Among 10 crystals of space group P-43m, which reaches a mean nearest-neighbour distance of 2.38 Å to within 0.02 Å? Calculations with MACE 0.3.16 at the MACE-MPA-0+D3(BJ) level, one crystal at a time, decide it. Known values of the mean atomic mass for the candidates:

```
candidate    mean atomic mass (u)
Ti4Ni4Si3Ge                    49
Al4SbAs3                       57
B4P3N                          19
NbCu3Te4                       99
MgCd3O4                        53
NbCu3Se4                       75
Ti4Co4SbAs3                    64
NbCu3S4                        51
NbCu3O4                        43
Zn3CdS4                        55
```

The choice is guided by earlier results for crystals of space group P-43m: where the mean atomic mass is higher, the mean nearest-neighbour distance is mostly larger. We start with NbCu3Se4, which gives 2.44 Å. Above the target, hence Ti4Co4SbAs3 next, whose mean atomic mass of 64 u is lower. Result: 2.43 Å. Since the value is too high, we pick Al4SbAs3 with its lower mean atomic mass (57 u) and obtain 2.48 Å. Contrary to the rule of thumb, Al4SbAs3 moved the result away from the target. The mean atomic mass alone does not decide, and the search continues. Since the value is too high, we pick Ti4Ni4Si3Ge with its lower mean atomic mass (49 u) and obtain 2.38 Å. Ti4Ni4Si3Ge reaches 2.38 Å, which meets the target.